Selecting a crystal by density from a set of crystals of three elements

Consider 13 crystals of three elements. Using r2SCAN+rVV10 in the unnamed plane-wave code, we calculate the density candidate by candidate until one reaches 4.94 g/cm³ within 0.20 g/cm³. We begin with the mean atomic mass, already known for each candidate and collected in the table.

```
candidate          mean atomic mass (u)
InHO2 (Pmn2_1)                     37.0
InB3N4 (Imm2)                      25.4
HfCdO3 (R-3)                       67.8
Mn3CdGe2 (P6/mmm)                  70.4
ZnSeO4 (I4_1/a)                    34.7
ZrHfO4 (Pmmn)                      55.6
Ga2AsP (P3m1)                      61.3
Ga2Fe2O5 (P-3m1)                   36.8
BiPTe2 (P3m1)                     123.8
Ga2Fe2S5 (P-3m1)                   45.7
MgTiO3 (R-3)                       24.0
Li5BrCl4 (I4/mmm)                  25.6
CoPtSi2 (Pmc2_1)                   77.5
```

Among crystals of three elements, earlier results show that a higher mean atomic mass mostly goes with a higher density. This trend helps us decide which candidate to try next.

First we calculate MgTiO3 and obtain a density of 3.93 g/cm³. Since the result is too low, we choose InHO2, whose mean atomic mass of 37.0 u is higher. The calculation gives 6.18 g/cm³. The straight line through the two latest results meets the target at a mean atomic mass of about 29.8 u. Among the remaining crystals Li5BrCl4, with 25.6 u, is closest, and its result is 2.48 g/cm³. A linear estimate from the last two points places the target at a mean atomic mass of roughly 33.2 u. We therefore take ZnSeO4 (34.7 u), the nearest of those left, and obtain 5.06 g/cm³. This crystal is therefore the one we were looking for.